The question is which of 12 crystals of three elements has a minimum direct gap of 3.4 eV, within 0.2 eV. Candidates were calculated one after another with HSE06@PBE using GPAW. Prior to these calculations, the structures were relaxed with PBE.

Known values of mean atomic mass for the candidates are given in the table.

| candidate | mean atomic mass (u) |
|---|---|
| TaAsO4 (Pnna) | 53 |
| Si3SnO8 (C2/m) | 28 |
| Si3Ge3N8 (R3) | 30 |
| MgSnAs2 (I-42d) | 73 |
| YGaN2 (P3m1) | 47 |
| GaHgSe2 (I-42m) | 107 |
| Lu3GaO6 (R3) | 69 |
| Al2InSb3 (P3m1) | 89 |
| Pb2SeS (P4mm) | 131 |
| K2AgBi (Cmcm) | 99 |
| ZrHfS4 (P4/nbm) | 66 |
| Na2Sn2O3 (R-3m) | 47 |

In the search, use was made of the tendency, seen in earlier results for crystals of three elements, of a higher mean atomic mass to go mostly with a smaller minimum direct gap.

1. The search was begun with TaAsO4, for which 4.4 eV was obtained.
2. As the value exceeded the target, MgSnAs2, whose mean atomic mass is higher at 73 u, was calculated next and gave 1.0 eV.
3. Drawing a straight line through the last two results gives a mean atomic mass of about 59 u. Calculation of ZrHfS4, the nearest remaining candidate at 66 u, yielded 1.8 eV.

A mean atomic mass between 53 u and 66 u was indicated for the wanted crystal by the results obtained so far and by the rule that guided the search. No remaining candidate has a mean atomic mass within that range, and the search was concluded with no crystal found after three runs. The closest value among the crystals examined was 4.4 eV, for TaAsO4.